The target is a band gap of 1.18 eV, within 0.10 eV, among 12 crystals of 5 elements. Each candidate's band gap is calculated in turn with HSE06@PBE in GPAW 26.7.0. Before these calculations, the structures were relaxed with PBE, a different method.

For every candidate, the mean atomic mass is known in advance:

```
candidate              mean atomic mass (u)
AlGa4Sb2AsP2 (Cm)                      68.6
CsKBa4As2Br4 (Imm2)                    99.2
HfSiGeSnO8 (P2)                        43.8
CsHf2AlS5O (Amm2)                      69.3
BaLi2MgP2O8 (P-3)                      26.1
Ba3Zn3As2TeO14 (P321)                  48.2
BaSrSnPbO6 (I-4)                       64.7
CaMgWMoO8 (I-4)                        39.3
Zn2Cd2HgSe3S2 (Cm)                     85.7
Ag10P2S8ICl3 (Cm)                      67.9
ZrHf2Si4SnO16 (Immm)                   39.0
CsYCdTe2Se (Cmcm)                     111.4
```

In earlier results for crystals of 5 elements, the band gap was mostly smaller where the mean atomic mass was higher. I took this as the guide for the search. First candidate: CsHf2AlS5O, giving 2.00 eV. The result is above the target, so I took Zn2Cd2HgSe3S2, with a higher mean atomic mass of 85.7 u. It gives 1.23 eV. This is the crystal I was looking for, so the search ends here.